# Lattice parameter a of ZnSnO2 (P4mm) as a function of pressure

For ZnSnO2 (P4mm), the pressure is varied until the calculated lattice parameter a equals 3.8481 Å within 0.0030 Å. All runs use PBE+D3(BJ) in Quantum ESPRESSO 7.5. Only the following settings can be evaluated: 0, 2, 4 and 6 GPa.

An initial run is made at 0 GPa and gives 3.8844 Å. At this stage the result is too high. It is known that pressure usually shortens the lattice parameters. The search therefore moves to 4 GPa, where the value is 3.8472 Å.

This is within the tolerance of the target, and the search ends. Interpolated between the runs, the setting for exactly 3.8481 Å is about 3.90 GPa.